The task is to find the strain along [11-20] under uniaxial stress at which the volume per atom of ZnHgTeS (R3m) reaches 28.09 Å³, within 0.01 Å³. This is determined by calculations with PET-OMat-S in UPET. Permitted settings for the runs: 0, +0.5, +1 and +1.5 %.

At 0 %, the calculated value is 28.04 Å³. So far the value is too low. It is known that stretching a crystal usually gives it more volume. The next setting is therefore +1 %, which gives 28.14 Å³. A linear estimate from the last two points puts the target near +0.50 %. The run at +0.5 %, the closest available setting, gives 28.08 Å³. The deviation from the target is within the tolerance, which ends the search.